Calculations with PBE in GPAW are used to locate the biaxial strain in the (11-20) plane at which the volume per atom of HfTaV4 (R-3m) equals 15.54 Å³ to within 0.02 Å³. Runs are available only at -4.5, -3, -1.5 and 0 %.

Run 1 at 0 %: 15.81 Å³. The last result is too high. Given that stretching a crystal usually gives it more volume, the search continues with −1.5 %. The result there is 15.71 Å³. From the last two runs, a straight line places the target at roughly −4.1 %, so the nearest available setting, −4.5 %, is run next and gives 15.32 Å³. The last two results, joined by a straight line, point to about −2.8 %. We run the nearest available setting, −3 %, and obtain 15.55 Å³. The value falls inside the tolerance, and the search ends here.